Among 14 crystals that contain vanadium, a crystal is sought with a density of 6.69 g/cm³, within a tolerance of 0.30 g/cm³. The density of each candidate is calculated in turn with r2SCAN, using the unnamed code. The table below gives the mean atomic mass of every candidate, which is known in advance.

```json
[
  {"candidate": "V3CN2", "structure": "Immm", "mean atomic mass (u)": 32},
  {"candidate": "VPt3", "structure": "I4/mmm", "mean atomic mass (u)": 159},
  {"candidate": "NbV2WSi4", "structure": "Pmm2", "mean atomic mass (u)": 61},
  {"candidate": "V3GeN", "structure": "Cmcm", "mean atomic mass (u)": 48},
  {"candidate": "TaV3O10", "structure": "P1", "mean atomic mass (u)": 35},
  {"candidate": "TiVC2", "structure": "P-6m2", "mean atomic mass (u)": 31},
  {"candidate": "VC", "structure": "rock salt", "mean atomic mass (u)": 31},
  {"candidate": "TiVIrMo", "structure": "F-43m", "mean atomic mass (u)": 97},
  {"candidate": "Ti7VC4", "structure": "R3m", "mean atomic mass (u)": 36},
  {"candidate": "VMoN", "structure": "Imma", "mean atomic mass (u)": 54},
  {"candidate": "Ti2VSi4Ge2", "structure": "C222", "mean atomic mass (u)": 45},
  {"candidate": "V5Al", "structure": "Cmmm", "mean atomic mass (u)": 47},
  {"candidate": "V7Fe", "structure": "I4/mmm", "mean atomic mass (u)": 52},
  {"candidate": "V4N3O", "structure": "Pm-3m", "mean atomic mass (u)": 33}
]
```

Earlier results for crystals that contain vanadium show that those with a higher mean atomic mass mostly have a higher density, and this guides the choice of candidates. The first calculation, for TaV3O10, gives a density of 5.45 g/cm³. This result is too low, so a crystal with a higher mean atomic mass is taken next: V5Al, with a mean atomic mass of 47 u. It gives 5.74 g/cm³. The last two results, joined by a straight line, point to a mean atomic mass of about 86 u. This is best matched among the remaining candidates by TiVIrMo (97 u), for which the value is 11.14 g/cm³. Drawing a straight line through the two most recent results, the target corresponds to a mean atomic mass of approximately 56 u. The closest remaining candidate is VMoN, at 54 u, which gives 7.97 g/cm³. The result lies above the target. A candidate with a lower mean atomic mass is therefore selected, namely V3GeN, at 48 u, and its calculation yields 6.78 g/cm³. This crystal is therefore the one sought, and the search ends.